# Strain along [11-20] under uniaxial stress as a means of fixing the transverse strain of Ga2In3P5 (R3m)

For Ga2In3P5 (R3m), the strain along [11-20] under uniaxial stress is sought that gives a transverse strain of −0.20 %, with a tolerance of 0.04 %. All runs use GFN1-xTB in tblite. No setting other than -1.5, -0.75, +0.75 and +1.5 % can be used in the runs.

Starting at −1.5 %, the calculation yields 0.43 %.
The current result is too high. It is known that a crystal that is stretched in one direction usually shrinks across it, so the search moves to +0.75 %, where the value is −0.22 %.
That lies within the tolerance, and no further runs are needed.